## Which thickness of a film with (010) faces sets the work function of HfTi3N2 (Amm2) to a given value

Calculations with PBE in CP2K 2026.2 were used to find the thickness of a film with (010) faces at which the work function of HfTi3N2 (Amm2) is 3.340 eV, within 0.002 eV. Geometries come from an earlier relaxation with PBEsol. There are no runs outside 3.5, 7, 10.4 and 13.9 Å, so intermediate settings cannot be checked.

Starting at 13.9 Å gives 3.333 eV.

Result of the first run is too low, and it was taken at the outermost setting. The search therefore continues on the only side left, with 10.4 Å, giving 3.340 eV. That is close enough to 3.340 eV to be within the tolerance, so no further runs are needed.